### Setting the mean nearest-neighbour distance of Fe2Co3Pt3 (P-4m2) by variation of shear strain between [001] and [100]

At which shear strain between [001] and [100] does the mean nearest-neighbour distance of Fe2Co3Pt3 (P-4m2) reach 2.5671 Å, within 0.0030 Å? This is determined by calculations with PET-OMat-S in UPET. No settings other than 0, +1.5, +3 and +4.5 % can be run.

At 0 %, 2.5819 Å is obtained. The first run was made at an end of the available range and gave a value that was too high, so only settings on one side remain. +1.5 % was run next and gave 2.5662 Å. The result lies within the tolerance of the target, so the search was ended after two runs.